Tuning the volume per atom of Al3GaIn2N6 (Cm) by strain along [100] under uniaxial stress

We search for the strain along [100] under uniaxial stress at which the volume per atom of Al3GaIn2N6 (Cm) reaches 12.020 Å³ within 0.010 Å³, computing each run with PBEsol in VASP. We restrict the calculations to the settings -2.4, -1.2, 0, +1.2 and +2.4 %, since the setup admits no others.

We begin with a run at 0 %. It gives 12.146 Å³. So far the value is too high. We know that stretching a crystal usually gives it more volume. The next run therefore uses −1.2 % and returns 12.080 Å³.

The last two runs define a line that meets the target at roughly −2.3 %. We take the nearest setting, −2.4 %, and get 12.014 Å³. That meets the tolerance, so no further run is needed.

The table below lists all runs described above, in the order in which we make them.

```
strain (%)  volume per atom (Å³)
0                         12.146
−1.2                      12.080
−2.4                      12.014
```